Which of these 11 crystals that contain antimony has an effective hole mass of 0.40 mₑ, within 0.08 mₑ? To answer that, the candidates were calculated one at a time with PBE in CP2K.

The table below lists the minimum direct gap for each candidate, as known from earlier calculations.

```
candidate,structure,minimum direct gap (eV)
AlB2SbP2,P3m1,0.555
CdSb2,Pna2_1,0.527
Al3Sb2As,P3m1,0.348
AlB6Sb7,R3,1.710
Al4SbAs3,I-42m,1.215
Al2InSbP2,I-4m2,0.838
Al2InSb3,P3m1,0.431
Li3SbTe4O12,P1,2.567
Li2NbSbO6,Amm2,1.227
Cu2BiSbS4,P2_1/m,0.736
Sr4Sb2O,I4/mmm,1.137
```

For crystals that contain antimony, earlier results suggest a trend: the minimum direct gap and the effective hole mass tend to rise together, so those with a larger minimum direct gap mostly have a larger effective hole mass. This guides which one to pick. The first candidate is Al2InSb3, and its effective hole mass comes out at 0.09 mₑ. This is less than the target, which points toward a larger minimum direct gap. Cu2BiSbS4, with 0.736 eV, gives 1.31 mₑ. A straight line through the last two results puts the target at a minimum direct gap of about 0.508 eV. Of the crystals left, CdSb2 comes nearest (0.527 eV), and it gives 0.35 mₑ. This crystal is the answer, since its result is within the tolerance of the target.